We seek a crystal with a density of 4.1 g/cm³, within 0.1 g/cm³, among 11 crystals of space group P4/mmm that contain oxygen. Each candidate is calculated in turn with PBEsol, using VASP.

For each candidate the mean atomic mass is known in advance, as listed below.

| candidate | mean atomic mass (u) |
|---|---|
| Sr2FeBiO6 | 54 |
| Y2NiSnO6 | 45 |
| Sr2HfFeO6 | 51 |
| BaSrTiNbO6 | 46 |
| LuTiAl2O6 | 37 |
| NaCuO | 34 |
| La3Al2CoO9 | 45 |
| Sr2Mn2O5 | 41 |
| Ca2NbPbO6 | 48 |
| Ba2YCu3O8 | 49 |
| Ba2HfPbO6 | 76 |

Earlier work on crystals of space group P4/mmm that contain oxygen links the mean atomic mass to the density. Where the mean atomic mass is higher, the density is mostly higher as well. This guides the selection. First, Y2NiSnO6 is examined. Its density is 6.3 g/cm³. The result is above the target. Moving to a lower mean atomic mass leads to NaCuO, whose mean atomic mass is 34 u. The calculation gives 4.1 g/cm³. This crystal is therefore the one sought, and the search ends.